### Finding the strain along [0001] under uniaxial stress that gives Cd4TeSe3 (P3m1) a chosen mean nearest-neighbour distance

The strain along [0001] under uniaxial stress is adjusted until the mean nearest-neighbour distance of Cd4TeSe3 (P3m1) lies within 0.001 Å of 2.680 Å. Each run uses PET-OMat-S+D3(BJ) as implemented in UPET. The search is restricted to -3, -1.5, 0, +1.5 and +3 %, since runs are possible at these settings alone.

The search begins at +3 %, which gives 2.688 Å.
The last result was too high. The correction follows from the fact that stretching a crystal usually moves its atoms apart. The next run was made at 0 %. This gave 2.671 Å.
A straight line through the last two runs reaches the target at about +1.6 %. The nearest available setting is +1.5 %, which gives 2.680 Å.
The target was 2.680 Å, and this result lies within the tolerance. The search therefore ends.